At which biaxial strain in the (0001) plane does the mean nearest-neighbour distance of AlGa5P2N4 (P3m1) equal 1.998 Å, within 0.001 Å? The question is answered by PET-MAD-S 1.6 calculations in UPET. Calculations can be carried out only at the following settings: -4.5, -3, -1.5 and 0 %.

The initial run is made at 0 % and gives 2.009 Å. At this stage the result was too high. It is known that stretching a crystal usually moves its atoms apart. Accordingly, the search moved to −1.5 %, where the calculated value was 2.004 Å.

The straight line through the two most recent points crosses the target at about −3.3 %. A run at −3 %, the nearest available setting, gives 1.998 Å. This result lies within the tolerance, and the search ended.

The following table gives all runs in order of execution.

| strain (%) | mean nearest-neighbour distance (Å) |
|---|---|
| 0 | 2.009 |
| −1.5 | 2.004 |
| −3 | 1.998 |